Using SIESTA with RPBE, we go through 13 crystals that contain aluminium, one at a time, to find a band gap of 4.05 eV within 0.10 eV. We took structures that had already been relaxed with PBEsol. Here are the candidates together with their known mean atomic mass.

```
candidate	structure	mean atomic mass (u)
Al2CoRu	P4/mmm	53.49
AlGaO3	R3c	28.94
ZnAlGa	R-3m	54.03
AlGa6As4P3	R3m	59.85
Al5GaAs6	P3m1	54.51
AlGa2In2N5	R3m	46.61
AlCu2Ag	P-6m2	65.49
AlInO3	R3c	37.96
AlGa3In2As6	P31m	76.28
Al2BiAs	R3m	84.47
AlCuRe2	Pmmm	115.74
LuAlO3	P-3m1	49.99
Li2AlGa2As	P3m1	42.54
```

We let earlier results for crystals that contain aluminium guide the choice. In those, the ones with a higher mean atomic mass mostly have a smaller band gap.

First up is AlGa6As4P3. Its band gap is 1.19 eV. We need to go up, so we try a lower mean atomic mass: AlGaO3 at 28.94 u, which gives 4.02 eV. That lies close enough to 4.05 eV, so this is the crystal the search was meant to find.